Gold-doped crystals that contain silicon: selection by substitution energy

This section searches 12 gold-doped crystals that contain silicon for one with a substitution energy of 3.19 eV to within 0.30 eV, calculating the substitution energy of each candidate in turn with r2SCAN in the unnamed code.

Earlier calculations give the following values of the change in volume per atom for the candidates.

| candidate | crystal structure | defect | change in volume (%) |
|---|---|---|---|
| ThOs2Si2 | I4/mmm | Au-doped, cell of 25 atoms | 0.592 |
| ZnAg2SiO4 | Pc | Au-doped, cell of 32 atoms | 1.624 |
| ZnCdSi2P4 | I-4 | Au-doped, cell of 40 atoms | −0.774 |
| MgCdSiSnO6 | R3 | Au-doped, cell of 40 atoms | 3.519 |
| CuAgHgSiSe4 | I-4 | Au-doped, cell of 32 atoms | −0.908 |
| MgSiO3 | R-3 | Au-doped, cell of 70 atoms | 1.739 |
| Ta2Si | I4/mcm | Au-doped, cell of 24 atoms | 1.777 |
| WSi2 | I4/mmm | Au-doped, cell of 27 atoms | 2.062 |
| Co3IrSi4 | R3 | Au-doped, cell of 32 atoms | 1.101 |
| ZnCu2SiSe4 | I-4 | Au-doped, cell of 32 atoms | 0.808 |
| PtSi | Pnma | Au-doped, cell of 32 atoms | 0.827 |
| CdSiAs2 | I-42d | Au-doped, cell of 40 atoms | −0.620 |

Trend for gold-doped crystals that contain silicon from earlier results: larger change in volume per atom, mostly higher substitution energy. The search follows this trend. Run 1: Au-doped ZnCu2SiSe4, substitution energy 1.94 eV. Below target, so the next choice is Au-doped ZnAg2SiO4, with a larger change in volume per atom of 1.624 %. It yields 4.42 eV. By a linear estimate, the target corresponds to a change in volume per atom of roughly 1.219 %. Of those left, Au-doped Co3IrSi4, at 1.101 %, is the closest and yields 3.02 eV. This meets the target within the tolerance, and the search among the crystals ends here.